### The biaxial strain in the (110) plane needed for a set volume per atom of GeO2 (rutile)

Runs with PBE in VASP are to find the biaxial strain in the (110) plane at which the volume per atom of GeO2 (rutile) is 10.134 Å³, within 0.020 Å³. Runs are possible only at 0, +0.75, +1.5 and +2.25 %.

The first setting, 0 %, gives 9.754 Å³.

Value too low. Because stretching a crystal usually gives it more volume, the search moves to +1.5 %. Result: 10.005 Å³.

The last two points, joined by a straight line, give about +2.27 %. Closest available is +2.25 %, giving 10.132 Å³.

The target of 10.134 Å³ is met within tolerance, so the search stops here.